Among 9 crystals of space group I-4m2 that contain oxygen, we look for one whose elastic constant C12 is 102 GPa, allowing 3 GPa. Each candidate's elastic constant C12 is calculated in turn using PET-MAD-S 1.6 in UPET 0.3.1. Each candidate has already had its mean nearest-neighbour distance calculated, and these earlier results are summarised below.

```json
[
  {"candidate": "NbWO4", "mean nearest-neighbour distance (Å)": 1.992},
  {"candidate": "VInSi2O8", "mean nearest-neighbour distance (Å)": 1.695},
  {"candidate": "NbInSi2O8", "mean nearest-neighbour distance (Å)": 1.704},
  {"candidate": "W4BO", "mean nearest-neighbour distance (Å)": 2.171},
  {"candidate": "VWO4", "mean nearest-neighbour distance (Å)": 1.937},
  {"candidate": "InSi2SbO8", "mean nearest-neighbour distance (Å)": 1.707},
  {"candidate": "LaLuV2O8", "mean nearest-neighbour distance (Å)": 1.818},
  {"candidate": "TaWO4", "mean nearest-neighbour distance (Å)": 1.992},
  {"candidate": "MgZn4O5", "mean nearest-neighbour distance (Å)": 1.970}
]
```

To decide which candidate to try, we rely on earlier results for crystals of space group I-4m2 that contain oxygen, in which those with a larger mean nearest-neighbour distance mostly also have a higher elastic constant C12. For the first candidate, MgZn4O5, the calculation gives 77 GPa. As this falls short, the next choice is W4BO, whose mean nearest-neighbour distance of 2.171 Å is larger, and its result is 126 GPa. The value is too high. A smaller mean nearest-neighbour distance should help, so we take NbWO4, whose mean nearest-neighbour distance is 1.992 Å, and obtain 102 GPa. The search is finished after three runs, since NbWO4 gives 102 GPa and so meets the target of 102 GPa.